The question is: what strain along [010] under uniaxial stress brings the volume per atom of W3MoSi8 (C2/m) to 13.42 Å³, to within 0.01 Å³? The calculations use PBEsol in VASP. The available settings are -1.5, -0.75, 0, +0.75 and +1.5 %. Values between them cannot be run.

The first setting tried is -1.5 %, which gives 13.24 Å³. At this point the result is too low. It is known that stretching a crystal usually gives it more volume. Applying this, the next setting is -0.75 %, and the run gives 13.30 Å³. A linear estimate from the last two runs puts the target near +0.75 %. We use the closest available setting, +0.75 %. It gives 13.42 Å³. No further runs are needed, because this value is within the tolerance. In total, the search took three runs.